The question is which of 12 crystals that contain arsenic has a volume per atom of 29.459 Å³, within 0.600 Å³. We calculate the volume per atom with r2SCAN in GPAW 26.7.0, one candidate at a time. Here's the mean atomic mass of each candidate, known before we start.

| candidate | structure | mean atomic mass (u) |
|---|---|---|
| AlBAs2 | P3m1 | 46.91 |
| GaB5As6 | Pmm2 | 47.78 |
| AlTlAsP | Pmm2 | 84.31 |
| Ca3AsF3 | Pm-3m | 36.02 |
| Y4As2Se3 | P-6m2 | 82.49 |
| AlGa4As5 | R3m | 68.05 |
| Al3AsP2 | Pmm2 | 36.30 |
| AlGaIn8As10 | Cm | 88.22 |
| Cs3As | P6_3/mmc | 118.41 |
| CoPtAsP | Pmm2 | 89.98 |
| Tl3AsSe2S | Cm | 125.44 |
| SiPbAs2 | I-42d | 96.28 |

We can lean on what is known for crystals that contain arsenic. There, those with a higher mean atomic mass have mostly shown a larger volume per atom, and this guides the choice.

1. The first candidate is GaB5As6, which gives 15.050 Å³.
2. The value is below the target, so we move to CoPtAsP, with its higher mean atomic mass of 89.98 u. It gives 14.764 Å³.
3. The rule of thumb doesn't hold for CoPtAsP: the result got further from the target, so other things matter besides the mean atomic mass. We're under the target, so the next candidate should have a higher mean atomic mass. Tl3AsSe2S has 125.44 u, and it comes out at 29.183 Å³.

That's close enough to 29.459 Å³: Tl3AsSe2S comes out at 29.183 Å³, and we needed three runs.